At which pressure does the density of NbN (WC type) come to 8.667 g/cm³, within 0.010 g/cm³? Calculations with PBEsol in GPAW answer this. Runs are possible at 0, 3, 6, 9 and 12 GPa only.

Starting at 0 GPa, the calculation gives 8.380 g/cm³. The value so far is too low. Since pressure raises the density, the search moves to 3 GPa, which gives 8.453 g/cm³. By a linear estimate from the last two runs, the target lies at about 11.8 GPa. At the nearest setting, 12 GPa, the result is 8.662 g/cm³. The search stops at 12 GPa, which gives 8.662 g/cm³ and so meets the target. It needed three runs.